**The in-plane stress of TiSi2 (Fddd) as a function of biaxial strain in the (001) plane**

We searched for the biaxial strain in the (001) plane that brought the in-plane stress of TiSi2 (Fddd) to −5.864 GPa, to within 0.900 GPa, using LDA calculations in VASP 6.6.1. Only a fixed set of settings was available for the simulations: -2, -1, +1 and +2 %.

The search began at +1 %, which gave 3.309 GPa. With the current value too high, the search drew on a basic fact: more stretching needs more tensile stress. Following it, the next run was made at −1 % and gave −3.779 GPa. The last two runs, joined by a straight line, pointed to roughly −1.6 %. At −2 %, the closest setting on offer, the result was −8.113 GPa. The search ended without a match. Between −2 % and −1 %, adjacent in the list of settings, the result passed through −5.864 GPa, but neither run was close enough. The nearer result belonged to −1 %, at −3.779 GPa. Drawing a straight line between the two suggested the target would be reached at roughly −1.5 %.